Required pressure for a given volume per atom of YAlIn2N4 (I4/mmm)

I need the pressure at which YAlIn2N4 (I4/mmm) has a volume per atom of 11.7 Å³, with a tolerance of 0.1 Å³. To find it I ran r2SCAN calculations in the unnamed code at several settings. Runs are available only at 0, 2, 4 and 8 GPa.

A first calculation at 0 GPa yields 12.2 Å³. The value so far is too high. Since pressure lowers the volume per atom, I moved to 4 GPa, which gave 12.0 Å³. From the last two runs, a linear estimate points to about 10.0 GPa, so I chose 8 GPa as the nearest available setting. It gives 11.7 Å³. That meets the target within tolerance. I ended the search after three runs.